Biaxial strain in the (001) plane and the density of YAlO3 (Imma)

At which biaxial strain in the (001) plane does the density of YAlO3 (Imma) come to 5.08 g/cm³, within a tolerance of 0.01 g/cm³? This is established through calculations with MACE-MPA-0 using MACE. Calculations can be performed only at the following settings: -2, -1, 0, +1 and +2 %.

The starting point is 0 %, which gives 5.22 g/cm³. The result so far is too high. The relation that stretching a crystal usually lowers its density determines the side on which the search continues, and the calculation at +1 % yields 5.15 g/cm³. A straight line fitted to the last two values meets the target at approximately +2.0 %. The run at +2 %, the setting closest to this estimate, returns 5.08 g/cm³. At +2 %, the calculation gives 5.08 g/cm³, which meets the target. This completes the search after three runs.